### Which biaxial strain in the (010) plane gives the target in-plane stress in TaNb5C2N4 (C2/m)

For TaNb5C2N4 (C2/m), the in-plane stress is to be brought to −10.243 GPa within 0.900 GPa by choosing the biaxial strain in the (010) plane. Runs use r2SCAN in VASP 6.6.1. No setting other than -1.6, -0.8, +0.8 and +1.6 % can be run.

First run at −0.8 %: the result is −4.828 GPa.

So far the result is too high. It is known that more stretching needs more tensile stress. The search therefore moves to −1.6 %, which gives −9.940 GPa. That is within the tolerance, so the search ends here.